Finding the biaxial strain in the (001) plane at which SnS (Cmcm) reaches a target volume per atom

At which biaxial strain in the (001) plane does the volume per atom of SnS (Cmcm) come to 23.79 Å³, within 0.05 Å³? This was determined from SCAN+rVV10 calculations in VASP 6.6.1. Within this study, runs can be made at 0, +1, +2 and +3 % and at no other setting.

A first calculation at +1 % results in 24.17 Å³. At this stage the result was too high. It is known that stretching a crystal usually gives it more volume, so 0 % was chosen next, giving 23.82 Å³. This meets the target: at 0 %, the value is 23.82 Å³, after two runs in total.